Finding the thickness of a film with (110) faces at which Si2N2O (Cmc2_1) reaches a wanted band gap

For Si2N2O (Cmc2_1), we ask which thickness of a film with (110) faces gives a band gap of 3.378 eV, with a tolerance of 0.020 eV, and answer it with PBEsol runs in VASP 6.6.1. Runs can be performed at 4.7, 9.4, 14.1 and 18.8 Å, but not at any intermediate setting.

Starting at 14.1 Å, we obtain 3.744 eV. The value is above the target. A second run at 18.8 Å is needed to find the direction, and gives 3.768 eV. Wrong direction. A run at 4.7 Å, on the opposite side, gives 3.383 eV. That result meets the target of 3.378 eV within the tolerance, and we stop after three runs.